Selecting from crystals of space group R3 by band gap

This example searches 13 crystals of space group R3 for a band gap of 4.75 eV, within 0.20 eV. Using GPAW 26.7.0 with LDA, we calculate the candidates one by one. The crystal structures were relaxed beforehand with PBEsol, a different method from the one used for these values.

Each candidate's mean atomic mass is known in advance. The values are as follows.

```
candidate   mean atomic mass (u)
TiZn2SnO6                   39.3
Sc3GaO6                     30.1
FeCo3Si4                    43.1
ScFe2BiO6                   46.2
CsCdP3O6                    39.5
Lu3YO6                      71.0
Ti2RuBiO6                   50.2
Al3GaO6                     24.7
AlGa7As6P2                  64.2
NaLiTaNbO6                  40.0
AlGa2InO6                   37.7
Mg5CdO6                     27.5
LiHgAs3O6                   48.0
```

Since earlier results for crystals of space group R3 show that a higher mean atomic mass mostly goes with a smaller band gap, we can use the mean atomic mass to guide the choice.

We begin with Ti2RuBiO6. Its band gap comes out as 0.00 eV.

As the value falls short of the target, a crystal with a lower mean atomic mass is chosen next. This is Al3GaO6, at 24.7 u, and the result is 4.72 eV.

Since the result lies within the tolerance of the target, this is the crystal we were searching for.